The aim was an electron affinity of 4.600 eV for BiSb3Te2Se4 (single layer), with a tolerance of 0.020 eV, reached by varying the biaxial strain in its plane. All runs were done in Quantum ESPRESSO at the PBE level. Runs were available for -1.6, -0.8, 0, +0.8 and +1.6 %, and only for these.

Starting at +1.6 %, the calculation returned 4.952 eV.

With the first run at the end of the range and its value too high, only one direction was left to search. The run at +0.8 % followed and returned 4.874 eV.

A linear estimate from the last two runs put the target at about −2.01 %. The run was made at −1.6 %, the closest setting available, and gave 4.595 eV.

The search ended here, since the result was within the tolerance.